The search looked for a band gap of 0.45 eV, within 0.10 eV, among 10 crystals of four elements. Each candidate was calculated in turn in VASP at the PBEsol level.

The formation energy of each candidate, known from earlier calculations, was as follows.

```
candidate,structure,formation energy (eV/atom)
ScAl3Ga4P8,Fmm2,-0.50
Y2Sc2GaN5,R3m,-1.55
Y2I2NCl,P-4m2,-1.18
Sr3Zr2SnO9,P4/mmm,-3.02
ZrHf2TiO8,P-4m2,-3.44
MgGaTe2I,P2/m,-0.37
AlGa2InSe6,R3,-0.51
Hf2TiC2N,I4mm,-1.33
CaMgTi2O6,Imm2,-3.11
MnSnSbN,P3m1,0.26
```

Earlier results for crystals of four elements showed that those with a higher formation energy mostly had a smaller band gap, and this guided the choice of candidates. The calculation for MgGaTe2I, the starting candidate, gave 0.00 eV. Since the value fell short of the target, the next candidate was Y2I2NCl, with a lower formation energy of -1.18 eV/atom. Its result was 0.52 eV. With this result the crystal sought was found, and no further candidates were calculated.